The task is to tune the biaxial strain in the (11-20) plane for CuAuSnBi (P3m1) until its strain normal to the plane is 1.061 %, give or take 0.300 %. Each run is an r2SCAN calculation in the unnamed code. Runs are possible only at -2, -1, +1 and +2 %.

The search begins at +1 %, where the value is -1.215 %. The value so far is too low. Since a crystal that is stretched in a plane usually gets thinner across it, the next setting is -2 %. It gives 2.535 %. The last two runs define a straight line. It meets the target at roughly -0.8 %. At -1 %, the nearest setting, we get 1.202 %. The result lies within the tolerance, so the search is over.